## Finding the strain along [010] under uniaxial stress that sets the volume per atom of Al3Ga3As2P4 (Pmm2)

At which strain along [010] under uniaxial stress does the volume per atom of Al3Ga3As2P4 (Pmm2) reach 21.556 Å³, within 0.020 Å³? Calculations with PBEsol in GPAW 26.7.0 answer this. Runs are possible only at -1, 0, +1 and +2 %.

At +1 %, the first run gives 21.456 Å³.

At this point the value is too low. The next setting follows from a known fact: stretching a crystal usually gives it more volume. So we take +2 %. This gives 21.555 Å³. That is close enough. The search took two runs.